### Minimum direct gap of Na2AsPH8O10 (Pm) as a function of pressure

Task: find the pressure at which the minimum direct gap of Na2AsPH8O10 (Pm) reaches 4.443 eV, within 0.010 eV. Calculations with PBEsol in VASP 6.6.1. Runs are available only at 0, 3, 6 and 9 GPa.

The first calculation, at 0 GPa, gives 4.325 eV. Result of the first run is below the target. That run already sat at the limit of the range, so the search can only move one way. 3 GPa gives 4.437 eV. The result is close enough to 4.443 eV. Search ends.